Which of the films that contain lithium reaches the wanted band gap?

We search 11 films that contain lithium for one with a band gap of 0.7 eV, within 0.1 eV, and calculate each candidate in turn with PBE in VASP 6.6.1. We start from the mean nearest-neighbour distance of each candidate, which earlier calculations provide. These values appear in the table below.

```
candidate             crystal structure                    film  mean nearest-neighbour distance (Å)
Li2Au3Sn(010)                      C2/m                   6.3 Å                                 2.75
LiAgF2(110)                       I-42d                   9.2 Å                                 1.93
LiNiIO6(11-20)                     P312                   5.0 Å                                 1.83
Li2Mg2Cd(110)                         –  9 Å, Cd at the surface                                 2.97
Li2AgSb(100)                       Cmcm                  12.1 Å                                 2.76
LiBO2(110)                        I-42d                   7.4 Å                                 1.55
Li3Sc2AlAs3I3(10-10)               P31m                   6.0 Å                                 2.62
LiNbS3(11-20)                       R3c                   9.5 Å                                 2.31
LiMg2(0001)                    P6_3/mmc                   7.6 Å                                 3.10
LiFeO2(001)                    I4_1/amd                   8.4 Å                                 2.01
LiBC(11-20)                    P6_3/mmc                   6.9 Å                                 1.73
```

Earlier results for films that contain lithium show that those with a larger mean nearest-neighbour distance mostly have a smaller band gap. We use this to guide the choice.

Our first calculation, for LiBC(11-20), yields 1.1 eV.

The result is too high. Next comes LiAgF2(110), whose mean nearest-neighbour distance is larger at 1.93 Å, and it yields 1.9 eV.

LiAgF2(110) moves the result away from the target, which shows the limits of the mean nearest-neighbour distance as a guide. We need a lower result, so we take LiNbS3(11-20), with a larger mean nearest-neighbour distance of 2.31 Å. The calculation gives 1.2 eV.

A straight line through the last two results puts the target at a mean nearest-neighbour distance of about 2.58 Å. Of the crystals left, Li3Sc2AlAs3I3(10-10) comes nearest, with 2.62 Å. It gives 0.7 eV.

This crystal matches the target of 0.7 eV, and the search ends.